At which share of N replaced by C does NbN (WC type) have a density of 8.17 g/cm³? We accept a deviation of 0.03 g/cm³. The calculations use HSE06 in the unnamed plane-wave code. Only the settings 0, 25, 50, 75 and 100 % can be used for the runs.

First we calculate at 0 %. This gives 8.33 g/cm³. Our first run took an end setting. The value came out too high. So we can only move in one direction. We try 50 % and get 8.01 g/cm³. A straight line through the last two points crosses the target near 25 %. The closest setting we can run is 25 %. It gives 8.18 g/cm³. We are close enough to 8.17 g/cm³ now, so we stop. In total we made three runs.